Runs with PET-OMat-S in UPET determine at which biaxial strain in the (001) plane the volume per atom of MgRuSn4 (I4/mcm) comes to 22.7 Å³, within 0.1 Å³. Runs are possible only at the following settings: -2.4, -1.2, 0, +1.2 and +2.4 %.

The search starts at 0 %, with a result of 22.3 Å³. So far the result is too low, and because stretching a crystal usually gives it more volume, the search moves to +2.4 %: 23.1 Å³. A linear estimate through the last two results gives about +1.2 %. Nearest available is +1.2 %: 22.7 Å³. The result is within the tolerance, and the search stops.